We look among 11 carbon vacancies in crystals that contain nitrogen for a defect formation energy of 2.56 eV within 0.08 eV, calculating one candidate after another with r2SCAN in VASP. From earlier calculations, the candidates have the following maximum shifts of a host atom.

\begin{tabular}{lrrr}
\hline
candidate & crystal structure & defect & max. shift of a host atom (Å) \\
\hline
Hf2CN & R-3m & C vacancy, cell of 27 atoms & 0.09 \\
Hf3CN2 & P2\_1/m & C vacancy, cell of 23 atoms & 0.07 \\
ZrNbCN & P4/mmm & C vacancy, cell of 31 atoms & 0.14 \\
HfTi2CN2 & P3m1 & C vacancy, cell of 23 atoms & 0.09 \\
HfTiCN & P4/mmm & C vacancy, cell of 31 atoms & 0.13 \\
Ti3CN2 & P-3m1 & C vacancy, cell of 23 atoms & 0.07 \\
Zr3HfC3N & R3m & C vacancy (site 2 of 3), cell of 31 atoms & 0.08 \\
ZrNb3C2N2 & P3m1 & C vacancy (next to 3 Nb and 3 Zr), cell of 31 atoms & 0.06 \\
Nb2VCN2 & I4/mmm & C vacancy, cell of 29 atoms & 0.12 \\
ZrTi3C3N & R3m & C vacancy (site 1 of 3), cell of 31 atoms & 0.11 \\
Hf4C3N & Pm-3m & C vacancy, cell of 31 atoms & 0.09 \\
\hline
\end{tabular}

Among carbon vacancies in crystals that contain nitrogen, a larger maximum shift of a host atom has mostly gone with a lower defect formation energy in earlier results, and the choice follows this.

Start with the C vacancy in Hf4C3N: 1.97 eV. The result is too low. The C vacancy in Hf3CN2, with the smaller maximum shift of a host atom of 0.07 Å, follows and gives 2.57 eV. The result meets 2.56 eV within the tolerance, and this crystal is the one looked for.